At which strain along [0001] under uniaxial stress does AlGa2In3N6 (P31m) reach a uniaxial stress of 3.565 GPa, within 0.800 GPa? This is answered with PBEsol calculations in VASP 6.6.1. Only the settings -3, -1.5, +1.5 and +3 % are available for calculation.

A first calculation at -1.5 % gives -3.943 GPa. The search has so far given a value that is too low. We used the fact that more stretching needs more tensile stress to choose the next setting. That setting is +3 %. The result is 8.158 GPa. A linear estimate from the last two runs places the target near +1.3 %. The run at +1.5 %, the nearest available setting, gives 4.066 GPa. This result matches the target of 3.565 GPa within the tolerance. The search ends here, after three runs.

The runs described above are summarized below in the order in which they were performed.

```
strain (%)  uniaxial stress (GPa)
-1.5                       -3.943
3                           8.158
1.5                         4.066
```